# Searching crystals that contain oxygen for a wanted band gap

The target is a band gap of 6.552 eV, within 0.100 eV, among 11 crystals that contain oxygen. Each candidate's band gap is calculated in turn with G0W0@HSE06 in VASP 6.6.1. The structures used here were relaxed beforehand with PBEsol. For every candidate, the mean atomic mass is known in advance:

```
candidate     structure  mean atomic mass (u)
KTlO               C2/m                 86.49
ScNbO4             Cmmm                 33.64
SrMnWO6            P312                 46.93
ZnAlGaO4           Imma                 32.30
ScTaO4             Cmmm                 48.32
Li4GeO4            Cmcm                 18.27
Si2N2O           Cmc2_1                 20.04
Sc2TaNbO8          Immm                 40.98
Li4SnO4            Cmcm                 23.39
MgAlGaO4           Imma                 26.43
MgZnAl2Ga2O8       Imm2                 29.36
```

For crystals that contain oxygen, earlier results show a smaller band gap mostly in those with a higher mean atomic mass. The search follows this.

The search begins with Li4SnO4, whose band gap is 5.705 eV. Below the target. Li4GeO4 has a lower mean atomic mass, 18.27 u, and gives 7.684 eV. A straight line through the last two results puts the target at a mean atomic mass of about 21.20 u. Of those left, Si2N2O comes nearest (20.04 u), and it gives 7.509 eV. The search is done and did not find the crystal. Judging from the rule and the three runs made, it should have a mean atomic mass between 20.04 u and 23.39 u, and none of the candidates not yet tried lies between those values. Of what was computed, Li4SnO4 came closest at 5.705 eV.